Among 11 yttrium-doped crystals that contain oxygen, we seek one with a change in volume per atom of -1.084 % within 0.200 %. The calculations use PBEsol as implemented in VASP, one candidate at a time.

Earlier calculations give the distance to the site's neighbours of each candidate, as listed below.

```
candidate	crystal structure	defect	mean distance to neighbours (Å)
KLaO2	R-3m	Y-doped, cell of 28 atoms	2.320
MgZnO2	R3m	Y-doped, cell of 32 atoms	2.122
LaMg2TaO6	R-3	Y-doped, cell of 40 atoms	2.288
LaTiNO2	I2_12_12_1	Y-doped, cell of 30 atoms	2.346
La2O3	Ia-3	Y-doped, cell of 40 atoms	2.309
HfNbO4	P-4m2	Y-doped, cell of 24 atoms	2.238
Hf2SiSnO8	I-4m2	Y-doped, cell of 24 atoms	2.149
SrHfO3	I4/mcm	Y-doped, cell of 30 atoms	2.603
GdB3O6	C2/c	Y-doped, cell of 40 atoms	2.487
Mg3Zn5O8	Pm	Y-doped, cell of 32 atoms	2.133
HfWO4	P4/mmm	Y-doped, cell of 24 atoms	2.287
```

The choice of candidates follows a trend in earlier results for yttrium-doped crystals that contain oxygen. There, a larger distance to the site's neighbours mostly comes with a smaller change in volume per atom.

We compute Y-doped Hf2SiSnO8 first and obtain 3.374 %. The value lies above the target, so we move to a larger distance to the site's neighbours. Y-doped LaTiNO2 has 2.346 Å and gives -0.869 %. The result is too high. We therefore pick a crystal with a larger distance to the site's neighbours: Y-doped GdB3O6, at 2.487 Å. It gives -0.510 %. Against the rule of thumb, Y-doped GdB3O6 increases the distance to the target. The distance to the site's neighbours is thus not all that counts. Since the value is above the target, we try Y-doped SrHfO3, with a larger distance to the site's neighbours of 2.603 Å. This gives -1.078 %. It matches -1.084 % within the tolerance. The search ends after four runs.